# Crystals that contain zirconium: screening by density of states near the Fermi level

Among 13 crystals that contain zirconium, the one with a density of states near the Fermi level of 0.769 states/eV per atom, within 0.020 states/eV per atom, is sought. Candidates are calculated one after another with PBE, using GPAW. Before these calculations, the structures had been relaxed with LDA. For each candidate, the mean atomic mass is known in advance. The values are:

```
candidate          mean atomic mass (u)
ZrSi2 (Fddd)                         49
ZrTiN2 (P-6m2)                       42
Zr3Ag3Sn2 (P4mm)                    104
Zr2HfTiSi4 (Pmm2)                    65
ZrRu2MoN2 (P4mm)                     70
ZrTi3Si4 (Pmm2)                      43
Zr2NiPtSi4 (Pm)                      69
ZrMoCN (P3m1)                        53
ZrTa3Si4 (Pmm2)                      93
ZrZnIr4 (F-43m)                     154
ZrHfNi2Si4 (Pm)                      62
ZrTa2Fe (P4/mmm)                    127
ZrTiSiGe (Pm)                        60
```

For crystals that contain zirconium, a higher mean atomic mass has in earlier results usually been accompanied by a higher density of states near the Fermi level. The next candidate was selected accordingly.

The first calculation, for Zr3Ag3Sn2, yields a density of states near the Fermi level of 0.406 states/eV per atom.

Since the result is too low, ZrZnIr4 is chosen next for its higher mean atomic mass of 154 u. Its calculated value is 0.782 states/eV per atom.

As the result lies within the tolerance, the search ended with this crystal.